Target: a volume per atom of 12.36 Å³ for MgO (wurtzite), within 0.01 Å³. The setting varied is biaxial strain in the (11-20) plane, and the volume per atom is calculated with rigid-ion Morse using LAMMPS. Only the following settings can be checked: 0, +1, +2 and +3 %.

First, at 0 %: 12.06 Å³. Current result: too low. It is known that stretching a crystal usually gives it more volume. That points to +1 %, which gives 12.15 Å³. A straight line through the last two runs reaches the target at about +3.3 %. The nearest available setting is +3 %, which gives 12.36 Å³. The result meets the target (12.36 Å³) within tolerance. Search complete.